Here the task is to find, among 14 crystals that contain iron, a crystal whose density is 7.0 g/cm³, with a tolerance of 0.3 g/cm³. Each candidate is calculated separately with SevenNet-0, running SevenNet. For every candidate the mean atomic mass is known in advance, as the following table shows.

| candidate | structure | mean atomic mass (u) |
|---|---|---|
| FePO4 | Cmcm | 25.14 |
| MnFe2Ge | R-3m | 59.81 |
| FeCoNi2 | Pmmm | 58.04 |
| Fe2CoNi5 | Pmmm | 58.01 |
| FeNiSiGe | P2_1 | 53.81 |
| CrFe | CsCl type | 53.92 |
| Ti2FeS4 | C2/m | 39.97 |
| FeNiO2 | P3m1 | 36.63 |
| Fe2NiPt | R-3m | 91.37 |
| Fe7PdPt8 | Cmmm | 128.62 |
| FeRu | R-3m | 78.46 |
| ZrFe2PbO6 | R32 | 50.61 |
| Zr6FeTe2 | P-62m | 95.38 |
| Fe3N | P6_322 | 45.39 |

I rely on a pattern seen earlier for crystals that contain iron: those with a higher mean atomic mass mostly show a higher density.

For Fe2CoNi5, the first candidate, I find 8.7 g/cm³. Too high, then. I move to Ti2FeS4, whose mean atomic mass is lower at 39.97 u, and get 4.2 g/cm³. A linear estimate from the last two runs gives a mean atomic mass of about 51.19 u. The closest candidate still available is ZrFe2PbO6, at 50.61 u, and it comes out at 7.0 g/cm³. This is near enough to 7.0 g/cm³, and I take this crystal as the one sought.